**The band gap of AlAgO2 (R-3m) as a function of biaxial strain in the (10-10) plane**

At which biaxial strain in the (10-10) plane does the band gap of AlAgO2 (R-3m) reach 1.260 eV, within 0.010 eV? We answered this with calculations using TM in VASP 6.6.1. The available runs are restricted to 0, +0.8, +1.6 and +2.4 %, and intermediate settings were not computed.

The first run, at 0 %, gives 1.518 eV. With the first run at an extreme setting giving too high a value, there was only one way to go, and +1.6 % was run next, giving 1.347 eV. By a linear estimate from the last two results the target lies near +2.41 %, so the next run was at +2.4 %, the closest available, giving 1.266 eV. The result falls within the tolerance, so no further runs are needed. In total the search took three runs.